This search examines 13 films that contain gallium for a band gap of 1.33 eV, with a tolerance of 0.05 eV. Each candidate is calculated individually with PBEsol, using the unnamed plane-wave code. Earlier calculations provide the mean nearest-neighbour distance for every candidate, as given in the following table.

```
candidate          crystal structure    film  mean nearest-neighbour distance (Å)
Al2GaInP4(11-20)                 R3m   7.9 Å                               2.3593
Al2Ga3InSb6(010)                  Cm  19.7 Å                               2.6590
Ga3AlAs4(11-20)                  R3m   8.0 Å                               2.4341
GaInP2(110)                   Pmn2_1   3.6 Å                               2.3158
GaAlAs2(11-20)                   R3m  18.0 Å                               2.4420
AlGa2SbAs2(11-20)               P3m1  10.3 Å                               2.4727
Al2GaAs3(11-20)                 P3m1   8.0 Å                               2.4343
EuAl2GaAs(11-20)                P3m1   6.3 Å                               2.6388
GaIn(110)                  CsCl type  10.0 Å                               2.9896
GaN(110)                 zinc blende   4.9 Å                               1.8739
AlGa2BAs4(11-20)                P3m1   9.6 Å                               2.2832
GaPO4(110)                    C222_1   9.9 Å                               1.5936
AlGa3In2N6(10-10)               P31m  14.8 Å                               1.9360
```

Since earlier results for films that contain gallium show a smaller band gap mostly where the mean nearest-neighbour distance is larger, the candidates are chosen with this in view. The search begins with GaIn(110), which gives 0.00 eV. The value is below the target. A smaller mean nearest-neighbour distance is therefore sought, and AlGa2SbAs2(11-20) (2.4727 Å) is calculated next, giving 0.53 eV. Drawing a straight line through the two most recent results, one expects the target at a mean nearest-neighbour distance of roughly 1.6925 Å. Among those left, GaPO4(110) (1.5936 Å) is nearest, and its result is 3.93 eV. According to a linear estimate based on the last two results, the target corresponds to a mean nearest-neighbour distance of about 2.2659 Å. AlGa2BAs4(11-20), at 2.2832 Å, is the closest candidate remaining and gives 0.84 eV. Since the result is too low, the search moves to a smaller mean nearest-neighbour distance. The candidate AlGa3In2N6(10-10), whose mean nearest-neighbour distance is 1.9360 Å, gives 1.24 eV. A straight line through the last two results puts the target at a mean nearest-neighbour distance of about 1.8579 Å. Of the remaining candidates, GaN(110) comes closest, at 1.8739 Å, and gives 1.29 eV. This crystal therefore meets the target of 1.33 eV, and the search concludes after six runs.